## A search among films that contain selenium for a given work function: progress report

Among 14 films that contain selenium, we want one with a work function of 4.407 eV, accepting a deviation of up to 0.040 eV. The candidates are run one by one with PBE in VASP. We start from the mean nearest-neighbour distance of each candidate, which earlier calculations provide:

\begin{tabular}{lrrr}
\hline
candidate & crystal structure & film & mean nearest-neighbour distance (Å) \\
\hline
Pb6Se5S(010) & C2/m & 6.6 Å & 2.9909 \\
AgSnSe2(11-20) & R-3m & 4.1 Å & 2.6324 \\
Pt3Te2Se4(010) & C2/m & 5.8 Å & 2.5083 \\
PtTeSe(11-20) & P3m1 & 9.8 Å & 2.5291 \\
CaZn3Se4(010) & Amm2 & 15.2 Å & 2.4589 \\
PdSe2(001) & Pa-3 & 12.4 Å & 2.4783 \\
PdTeSe(001) & C2/m & 17.3 Å & 2.5758 \\
InSe(010) & Pnnm & 22.2 Å & 2.7005 \\
GaSe(11-20) & NiAs type & 3.8 Å & 2.6427 \\
Hg3TeSe2(010) & Imm2 & 20.4 Å & 2.7083 \\
Ga2In3Te3Se2(100) & C2/m & 9.5 Å & 2.7747 \\
CuSe(10-10) & NiAs type & 13.4 Å & 2.5573 \\
TaNbSe3(010) & P2\_1/m & 6.9 Å & 2.5033 \\
LaSe(001) & rock salt & 9.2 Å & 2.9646 \\
\hline
\end{tabular}

We let earlier results guide the search. For films that contain selenium, those with a larger mean nearest-neighbour distance have mostly shown a smaller work function. We started with Ga2In3Te3Se2(100), which gives 4.309 eV. Since the value is too low, we picked InSe(010), which has a smaller mean nearest-neighbour distance of 2.7005 Å. The result is 4.368 eV. This crystal meets the target within the tolerance, so no further candidates were needed after two runs.